**The mean nearest-neighbour distance of Ti (P6/mmm) as a function of biaxial strain in the (10-10) plane**

At what biaxial strain in the (10-10) plane would the mean nearest-neighbour distance of Ti (P6/mmm) reach 2.691 Å, within 0.001 Å? Calculations with r2SCAN in the unnamed plane-wave code were used to find out. Only a fixed set of settings was available for the simulations: 0, +1, +2 and +3 %.

The first run, at 0 %, gave 2.700 Å.

The first run had used the setting at one end of the range, and its value came out too high. That left only settings on one side, so the next run used +1 %, which gave 2.695 Å.

Fitting a straight line to the last two runs gave an estimate of about +1.8 %. The closest available setting was +2 %, and it yielded 2.691 Å.

That was close enough to 2.691 Å, and the search ended after three runs.